# Which of the crystals of three elements has the wanted minimum direct gap

Using Elk with LDA, the minimum direct gap is calculated for one of 11 crystals of three elements after another, until one comes within 0.08 eV of 0.71 eV. The structures used here come from an earlier relaxation with r2SCAN. To guide the choice, the mean atomic mass is known for all candidates:

| candidate | structure | mean atomic mass (u) |
|---|---|---|
| Li2ClF | P4/mmm | 17 |
| NbAlO4 | P-4m2 | 31 |
| Pb2SeS | R-3m | 131 |
| Ru4Si3Ge | R3 | 70 |
| CaHfN2 | R-3m | 62 |
| Sr4Te3S | Pm-3m | 96 |
| Pb2SeS | P4/mmm | 131 |
| Ge3Te2Se | I4/mmm | 92 |
| Na4HgP2 | R-3m | 51 |
| SrHfN2 | R-3m | 74 |
| CsSnI3 | cubic perovskite | 126 |

For crystals of three elements, earlier results point to a simple pattern: the mean atomic mass and the minimum direct gap tend to move in opposite directions. A higher mean atomic mass mostly means a smaller minimum direct gap, and the choice follows from that.

1. The first crystal calculated is Ge3Te2Se. Its minimum direct gap is 0.16 eV.
2. Since the result is below the target, a crystal with a lower mean atomic mass comes next. SrHfN2, at 74 u, gives 0.74 eV.

This crystal is within the tolerance, and the search is complete.